### Finding the biaxial strain in the (0001) plane at which SrHgO2 (R-3m) reaches a target density

We want the biaxial strain in the (0001) plane at which SrHgO2 (R-3m) has a density of 6.19 g/cm³, give or take 0.01 g/cm³. To find it we run MACE-MPA-0 calculations with MACE 0.3.16. We're limited here, because the only settings available for a run are -1.5, -0.75, 0, +0.75 and +1.5 %.

Our opening run at 0 % yields 6.26 g/cm³. The value so far is too high, and since stretching a crystal usually lowers its density, the next setting to try is +0.75 %, which gives 6.19 g/cm³. That is close enough, and with two runs made the search is finished.